This search goes through 11 crystals of space group P6_3/mmc one at a time, calculating the volume per atom with PBEsol+U in VASP, until one reaches 11.46 Å³ within 0.60 Å³. The candidates with their known mean atomic mass:

```
candidate  mean atomic mass (u)
CaMoN2                    41.01
MnPbO3                    62.03
SrMnO3                    38.11
AlCuO2                    30.63
BaMnO3                    48.05
MgMoN2                    37.07
YCuO2                     46.11
PbS                      119.63
InCuO2                    52.59
GaCuO2                    41.32
CsNiCl3                   59.59
```

Earlier results for crystals of space group P6_3/mmc suggest that the volume per atom is mostly larger where the mean atomic mass is higher, and the search uses this as a guide.

First up is CsNiCl3: its volume per atom comes out at 25.66 Å³.

That is too high, so next is a crystal with a lower mean atomic mass: AlCuO2, at 30.63 u. It gives 9.88 Å³.

The last two results, taken on a straight line, point to a mean atomic mass near 33.53 u. Next is MgMoN2, closest at 37.07 u. It gives 9.55 Å³.

For MgMoN2 the value went the wrong way despite the rule of thumb, which shows that the mean atomic mass does not decide everything. We carried on. Since the value falls short, we chose GaCuO2, with a higher mean atomic mass of 41.32 u, and obtained 10.90 Å³.

So this is the one, and the search is complete after four runs.